The task is to find, among 9 nitrogen-doped crystals, one with a substitution energy within 0.20 eV of 1.29 eV. Each candidate requires a separate SevenNet-0 calculation in SevenNet. Values of change in volume per atom for the candidates, from earlier calculations:

| candidate | crystal structure | defect | change in volume (%) |
|---|---|---|---|
| ZrHfSi2O8 | I-4 | N-doped, cell of 24 atoms | 0.6 |
| In2SiGeO7 | Cm | N-doped, cell of 33 atoms | 0.5 |
| LiO | P6_3/mmc | N-doped, cell of 32 atoms | 0.3 |
| Ti4O5 | I4/m | N-doped, cell of 36 atoms | -0.4 |
| Ge | diamond | N-doped, cell of 32 atoms | -4.1 |
| Ta6AlSiC4 | P-6m2 | N-doped, cell of 48 atoms | -0.2 |
| Mg2Zn3O5 | R3m | N-doped, cell of 30 atoms | 0.4 |
| Mg4ZnHgSe2S4 | Cm | N-doped, cell of 24 atoms | -3.7 |
| SrLaAlO4 | I4mm | N-doped, cell of 35 atoms | 0.7 |

Rule from earlier results, limited to nitrogen-doped crystals: a larger change in volume per atom mostly goes with a higher substitution energy. This rule guides the choice.

N-doped Mg2Zn3O5 is calculated first. Its substitution energy is 4.56 eV. The result exceeds the target. The next candidate has a smaller change in volume per atom: N-doped Mg4ZnHgSe2S4 (-3.7 %), giving 2.66 eV. The value is above the target, which calls for a smaller change in volume per atom. N-doped Ge, at -4.1 %, gives 1.18 eV. With this result the crystal matches the target of 1.29 eV within the tolerance, and the search stops.